# Selecting among crystals that contain lithium by transverse speed of sound

To find a crystal among 11 crystals that contain lithium with a transverse speed of sound of 3.07 km/s to within 0.06 km/s, sequential SevenNet-l3i5 calculations were carried out in SevenNet. Earlier calculations had provided the mean nearest-neighbour distance for every candidate, as summarised in the following table.

| candidate | mean nearest-neighbour distance (Å) |
|---|---|
| Li4AlGa3O8 (P1) | 1.87 |
| Na3LiB4O8 (P1) | 1.57 |
| LiGaSe2 (Ima2) | 2.42 |
| BaSrLiReO6 (F-43m) | 2.12 |
| CaLiAlCu (F-43m) | 2.87 |
| Sr2Li2AlSn (P6_3mc) | 3.12 |
| CsLiCrO4 (F-43m) | 1.96 |
| LiBeCuIr (F-43m) | 2.43 |
| Li2ZnSiS4 (Pmn2_1) | 2.23 |
| LiTi2O3 (P-3m1) | 2.10 |
| LiNbS3 (R-3) | 2.42 |

Earlier results for crystals that contain lithium showed that those with a larger mean nearest-neighbour distance mostly had a lower transverse speed of sound. This trend guided the choice of candidates. First, 2.74 km/s was obtained for Li2ZnSiS4. To raise the result, we selected CsLiCrO4, whose mean nearest-neighbour distance of 1.96 Å was smaller, and obtained 1.75 km/s. With CsLiCrO4, the result moved in the wrong direction, which indicated that the mean nearest-neighbour distance was not all that counted. Further candidates were calculated. As the result was too low, Na3LiB4O8 followed, with a smaller mean nearest-neighbour distance of 1.57 Å. It gave 3.10 km/s. The search among crystals ended here, as this candidate matched the target within the tolerance.